This entry documents a search for the biaxial strain in the (001) plane at which HfO2 (P4_2/nmc) attains a band gap of 3.846 eV (tolerance 0.060 eV), using PBEsol in VASP. Calculations are available only at the following settings: 0, +1.5, +3 and +4.5 %.

A first calculation at 0 % gives 4.583 eV. A value that is too high at the outermost setting leaves only one direction open. This was the outcome of the first run, and the search continued with +3 %, which gave 3.983 eV. The change was in the correct direction but too small, so the search continues to +4.5 %, which gives 3.677 eV. No setting meets the tolerance. The target of 3.846 eV lies between the results for the neighbouring settings +3 % and +4.5 %, but neither is close enough. The closer of the two is +3 %, with 3.983 eV. A straight line between the two results reaches the target at about +3.7 %.